For TaNb5N6 (P-62m), the strain normal to the plane should reach −0.725 %, within 0.090 %. The task is to find the biaxial strain in the (0001) plane at which this happens. Each run is a PBEsol calculation in VASP. The set of possible settings is -1.6, -0.8, +0.8 and +1.6 %, and no others can be run.

I started at +0.8 %. This gives −0.454 %.

So far the result is too high. Since a crystal that is stretched in a plane usually gets thinner across it, the next setting should be +1.6 %. The run with +1.6 % gives −0.904 %. No setting meets the target of −0.725 %. It falls between the results for +0.8 % and +1.6 %, which are neighbours. Both results miss the tolerance. The best choice is +1.6 %, which gives −0.904 %. Linear interpolation puts the target at about +1.28 %.